At which biaxial strain in the (001) plane does the volume per atom of Si2GeSn (P-4m2) reach 24.6 Å³, within 0.1 Å³? I answer this question with calculations using PBEsol in GPAW. The available data are limited to the settings -2, -1, 0, +1 and +2 %.

The first run, at 0 %, gives 24.1 Å³.

The value so far is too low. Since stretching a crystal usually gives it more volume, I move to +2 %, which gives 24.6 Å³.

The result falls within the tolerance, and two runs were enough to reach it.